On the strain along [010] under uniaxial stress at which Si6GeSn (Amm2) attains a set uniaxial stress

For Si6GeSn (Amm2), the strain along [010] under uniaxial stress is varied until the uniaxial stress equals 1.059 GPa within 0.200 GPa. All runs use r2SCAN in GPAW 26.7.0. Runs are restricted to the settings -1.6, -0.8, +0.8 and +1.6 %.

The first run is made at -1.6 %. Result: -2.464 GPa. So far the result is too low. It is known that more stretching needs more tensile stress. The next setting was therefore +0.8 %, which gave 1.167 GPa. This is close enough to the target. The search was completed in two runs.